Which of 10 crystals that contain hafnium has a bulk modulus of 226.30 GPa, within 6.00 GPa? To find out, the bulk modulus was calculated for one candidate after another with PET-OMAD-S in UPET.

The table below lists the formation energy of each candidate, taken from earlier calculations.

```
candidate           formation energy (eV/atom)
HfC (rock salt)                        −1.0112
Hf3Ti2NbN6 (C2/m)                      −1.8087
HfMo3N4 (C2/m)                         −0.8568
Zr3HfGa2 (Fmm2)                        −0.4900
HfTi2WSi4 (Pm)                         −0.6765
HfTiMoN3 (P3m1)                        −1.3749
ZrHfTi2Si2Ge2 (Pm)                     −0.8224
HfTiSi4 (Amm2)                         −0.6624
Zr3HfSi8 (Amm2)                        −0.7398
ZrHf2B6 (R-3m)                         −1.0595
```

In earlier results for crystals that contain hafnium, the formation energy and the bulk modulus mostly move in opposite directions, with a higher formation energy going with a lower bulk modulus, and this guided the choice.

For the first candidate, Hf3Ti2NbN6, the bulk modulus is 272.68 GPa. Since the result is too high, I moved to HfTiMoN3, whose formation energy is higher at −1.3749 eV/atom, and this gives 253.15 GPa. The last two results give a linear estimate of about −0.7785 eV/atom for the formation energy. Among those left, Zr3HfSi8 comes nearest at −0.7398 eV/atom, and its result is 127.59 GPa. Since the result is too low, I moved to ZrHf2B6, whose formation energy is lower at −1.0595 eV/atom, and this gives 227.95 GPa. As this falls within the tolerance, this crystal is the one sought, and no further crystals were examined.